### Finding the strain along [001] under uniaxial stress that gives Sr2ZnMoO6 (Fm-3m) the wanted uniaxial stress

We want to know at what strain along [001] under uniaxial stress the uniaxial stress of Sr2ZnMoO6 (Fm-3m) comes to −4.31 GPa, give or take 0.40 GPa. To find out, we run LDA in SIESTA 5.4.2. You can pick from -2, -1, +1 and +2 %, and no other settings are possible for the runs.

We start at +1 % and get 1.97 GPa. A value that is too high has to be corrected, and because more stretching needs more tensile stress, the correction means going to −2 %. That run gives −4.56 GPa.

The result lies within the tolerance, which completes the search. Between the runs, an interpolation puts exactly −4.31 GPa at roughly −1.89 %.